The biaxial strain in the (0001) plane at which the in-plane stress of Ta5N6 (P6_3/mcm) reaches -6.40 GPa, within 1.00 GPa, is sought by calculations with PBEsol in VASP 6.6.1. Only the settings -2, -1, +1 and +2 % are available for runs.

A value of 11.62 GPa results from the initial run at +2 %.
Because more stretching needs more tensile stress, and the value so far is too high, the search was moved to -1 %. A value of -6.58 GPa was found.
This is within the tolerance, and the search ends after two runs.
An interpolation between the runs gives about -0.97 % for exactly -6.40 GPa.